The in-plane stress of CaBHO3 (P2_1/c) should come to 2.4 GPa, within 0.3 GPa. I search over the biaxial strain in the (001) plane, with PBE in CP2K. Only -2, -1, +1 and +2 % can be computed, so I stay with those.

First run, at -2 %: -2.6 GPa.

I need to correct a value that is too low. Given that more stretching needs more tensile stress, the setting to try is +1 %. It yields 1.2 GPa.

From a straight line through the last two runs: about +1.9 %. Next run at +2 %, the closest I can use. Result: 2.5 GPa.

This result is within the tolerance, so no further runs are needed.

I collect all runs in the table below, earliest first.

| strain (%) | in-plane stress (GPa) |
|---|---|
| -2 | -2.6 |
| 1 | 1.2 |
| 2 | 2.5 |